Tuning the volume per atom of AlGa3O6 (Cm) by strain along [001] under uniaxial stress

At what strain along [001] under uniaxial stress does AlGa3O6 (Cm) attain a volume per atom of 10.63 Å³, to within 0.01 Å³? Calculations with MACE-MPA-0 in MACE 0.3.16 are used to answer this. Calculations are available only at the following settings: -0.75, 0, +0.75 and +1.5 %.

The search begins at +1.5 %, where the result is 10.72 Å³. The result up to this point is too high. Given that stretching a crystal usually gives it more volume, the setting +0.75 % is examined next. It gives 10.69 Å³. Drawing a straight line through the two most recent points, one expects the target at roughly -0.75 %. The run at -0.75 %, the nearest available setting, gives 10.63 Å³. This is within the tolerance around the target, and no further runs are needed. The search required three runs in total.